From a set of 11 crystals that contain ruthenium, a crystal with a formation energy of −1.0960 eV/atom (tolerance 0.0400 eV/atom) is sought. The calculations are carried out with PBE in CP2K, for one candidate at a time. For each candidate, the mean nearest-neighbour distance is available from earlier work and appears in the table below.

```
candidate    structure  mean nearest-neighbour distance (Å)
PdRuSi2         Pmn2_1                                2.426
TaRu         CsCl type                                2.743
LuRu2Si2        I4/mmm                                2.529
Al4RuOs           C2/m                                2.609
IrRu5            P-6m2                                2.657
TaRu2      cubic Laves                                2.699
Zr2RuN3          P-3m1                                2.220
Al6CoNiRu         P3m1                                2.456
AlRu2Mo        Heusler                                2.647
LiGa2Ru        Heusler                                2.636
CaRu2PbO6         Imm2                                2.095
```

Among crystals that contain ruthenium, earlier results indicate that a larger mean nearest-neighbour distance mostly goes with a higher formation energy. The choice of candidates follows this trend.

LiGa2Ru is taken as the starting candidate, and its formation energy is found to be −0.3255 eV/atom. With the value too high, Zr2RuN3 is chosen next for its smaller mean nearest-neighbour distance of 2.220 Å. The calculation returns −1.0972 eV/atom. The target is reached for Zr2RuN3, at −1.0972 eV/atom, after two runs in total.